### Selecting from crystals of space group Imm2 that contain carbon by density

Among 12 crystals of space group Imm2 that contain carbon, which has a density of 4.1 g/cm³, within 0.2 g/cm³? To find out, we calculated the density of one candidate at a time with PBEsol in the unnamed plane-wave code. The following table gives the known mean atomic mass of each candidate.

| candidate | mean atomic mass (u) |
|---|---|
| Ge2SnC3 | 50 |
| Ge4Sn5C | 90 |
| NbSi4C5 | 27 |
| Si2Ge4Sn3C | 71 |
| Na5LiC6 | 16 |
| TiSi2SnC2 | 41 |
| TaSi4C5 | 35 |
| VSi4C5 | 22 |
| ZrHf2CN2 | 81 |
| Hf2Ti2NbC2N3 | 61 |
| ZrMo2CN2 | 54 |
| Si5Sn2C3 | 41 |

Earlier results for crystals of space group Imm2 that contain carbon show that those with a higher mean atomic mass mostly have a higher density. We use this to guide the choice of candidates. For the first candidate, Na5LiC6, the calculation yields a density of 1.6 g/cm³. Too low a value calls for a higher mean atomic mass. The next candidate is TaSi4C5, at 35 u, and it gives 5.3 g/cm³. Fitting a straight line to the last two results gives a mean atomic mass of about 29 u for the target. The next candidate is NbSi4C5 (27 u), the nearest one remaining, which gives 4.0 g/cm³. This crystal therefore meets the requirement, and no further candidates need to be calculated.